Which pressure gives GeO2 (rutile) a minimum direct gap of 4.51 eV, within 0.04 eV? Runs with GLLB-SC in GPAW 26.7.0 settle it. Atomic positions and cells were first relaxed with LDA. The available settings are 0, 4, 8, 12 and 16 GPa, and no others can be run.

The search starts at 16 GPa, with a result of 4.70 eV. Starting at the extreme setting left a value that is too high. Every remaining setting lies on one side. The next run uses 12 GPa and gives 4.49 eV. This meets the target of 4.51 eV within the tolerance, and the search ends after two runs. An interpolation between the runs gives about 12.38 GPa for exactly 4.51 eV.